### Finding the biaxial strain in the (100) plane at which Ba2TaBiO6 (Pmm2) reaches a set minimum direct gap

Task: set the biaxial strain in the (100) plane so that the minimum direct gap of Ba2TaBiO6 (Pmm2) is 2.13 eV, within 0.02 eV. Method: LDA. Program: GPAW. These calculations start from structures relaxed with another method, PBE. Runs are possible only at 0, +1.5, +3 and +4.5 %.

At 0 %, the first run gives 2.24 eV. The first run used a setting at one end of the range. Its value was too high. Only settings on one side remain. The next run uses +3 %. It gives 2.08 eV. A linear estimate from the last two runs gives about +2.1 %. The run is made at +1.5 %, the nearest setting. Result: 2.16 eV. Between +1.5 % and +3 % there is no further setting. The target 2.13 eV lies between their results. Neither is within the tolerance. We report +1.5 % as the closest, with 2.16 eV. A straight line through the two results gives about +2.1 %.